**Searching crystals that contain platinum for a target maximum atomic spin moment**

Among 9 crystals that contain platinum, which reaches a maximum atomic spin moment of 3.8 μB to within 0.1 μB? Calculations with GPAW at the PBEsol level, one crystal at a time, decide it. Relaxation of the structures was done earlier with PBE.

Earlier calculations give the density of states near the Fermi level of each candidate:

```
candidate,structure,DOS within 0.2 eV of the Fermi level (states/eV per atom)
Fe2PdPt,P4/mmm,0.66
MnGaPt,P6_3/mmc,0.63
Fe4Co3Pt,Cmmm,0.99
Mn5Pd3Pt2,P2/m,0.43
FeNiPt2,P4/mmm,0.85
AlFeNiPt,F-43m,1.02
FeNi4Pd2Pt,P4mm,1.24
MnFePt2,I-4m2,0.72
NiPt2Rh,P3m1,1.77
```

For crystals that contain platinum, earlier results mostly pair a higher density of states near the Fermi level with a smaller maximum atomic spin moment, and this guides the search. Starting with NiPt2Rh, the maximum atomic spin moment comes out as 0.9 μB. Since the value is too low, we pick MnGaPt with its lower density of states near the Fermi level (0.63 states/eV per atom) and obtain 3.5 μB. From a straight line through the last two points, the density of states near the Fermi level should be near 0.50 states/eV per atom. We choose Mn5Pd3Pt2, with 0.43 states/eV per atom, and obtain 3.8 μB. That matches 3.8 μB within tolerance, and this crystal is the one looked for, found after three runs.